## The volume per atom of ZrHf (WC type) as a function of pressure

Using MACE-MPA-0 in MACE 0.3.16, I searched for the pressure that brings the volume per atom of ZrHf (WC type) to 22.7 Å³, within 0.1 Å³. Runs can be done at 0, 1.5, 3 and 4.5 GPa and at no other setting.

The search began at 0 GPa, with a result of 23.0 Å³. At this point the result was too high. It is known that pressure lowers the volume per atom, and that told me which side to search on. The next setting was 3 GPa, with a result of 22.4 Å³. Following a straight line through the last two runs leads to about 1.5 GPa. The nearest available setting, 1.5 GPa, gave 22.7 Å³. Since this lies within the tolerance, no further runs were needed. The search took three runs in total.

All runs mentioned so far are listed below in the order in which they were run.

```
pressure (GPa)  volume per atom (Å³)
0                               23.0
3                               22.4
1.5                             22.7
```